PbS (rock salt): adjusting share of S replaced by Te to reach a chosen lattice parameter a

Goal: find the share of S replaced by Te at which the lattice parameter a of PbS (rock salt) reaches 5.970 Å, within 0.030 Å. We run PET-MAD-S 1.6 calculations in UPET. The only settings we can calculate are 0, 25, 50, 75 and 100 %.

We start at 100 % and get 6.552 Å. At the extreme setting tried first, the value is too high, so only one direction is open. The next run takes 75 % and returns 6.428 Å. We continue in the same direction, to 50 %, since the last step falls short. Result: 6.292 Å.

Still short of the target after a step in the right direction. A run further on, at 25 %, gives 6.144 Å. The trend is right but the step too small. We push on to 0 % and obtain 5.984 Å. The result falls within the tolerance, and the search ends.